The density of SF6 (Im-3m) is to be brought to 2.59 g/cm³, within 0.01 g/cm³, by choice of the biaxial strain in the (001) plane. Runs at several settings are calculated with r2SCAN+D3(BJ) in VASP. No settings other than 0, +1, +2 and +3 % are accessible for the runs.

The first run is made at 0 %, and 2.64 g/cm³ is obtained. It is known that stretching a crystal usually lowers its density. With the current value too high, the search was therefore moved to +1 %, which gave 2.59 g/cm³. Since the tolerance is satisfied, the search stops at this point, after two runs.